# Selection from crystals of four elements for a given bulk modulus

Which of 11 crystals of four elements has a bulk modulus of 141 GPa, within 4 GPa? Bulk modulus is calculated one candidate at a time with PBEsol in VASP. Earlier calculations give the mean nearest-neighbour distance of each candidate:

| candidate | mean nearest-neighbour distance (Å) |
|---|---|
| AlGaIn4N6 (P3m1) | 2.03 |
| ZnCdC2N4 (R-3m) | 1.49 |
| Al2GaInSb4 (R3m) | 2.68 |
| MgZn2Cd3S6 (P3m1) | 2.41 |
| Al2GaIn2As5 (Cm) | 2.49 |
| Zn2Be2SeS3 (P3m1) | 2.20 |
| HfSiSn2O8 (Cmmm) | 1.92 |
| Co2SbAsSe2 (P2_1) | 2.38 |
| Cd2Hg2Se3S (Pm) | 2.59 |
| AlGaHgS4 (I-4) | 2.31 |
| Ba2WTeO8 (I-4) | 1.97 |

Earlier results for crystals of four elements show that those with a larger mean nearest-neighbour distance mostly have a lower bulk modulus. This guides the choice. Cd2Hg2Se3S first: 53 GPa. The result is too low, so AlGaIn4N6 follows, its mean nearest-neighbour distance smaller at 2.03 Å. Result 149 GPa. To bring the result down, Zn2Be2SeS3 was tried, having a larger mean nearest-neighbour distance of 2.20 Å. It gives 82 GPa. The search ended without a match after three runs. From the results so far and the search rule, the wanted crystal should have a mean nearest-neighbour distance between 2.03 Å and 2.20 Å, but no untried candidate falls in that range. The closest result was that of AlGaIn4N6, at 149 GPa.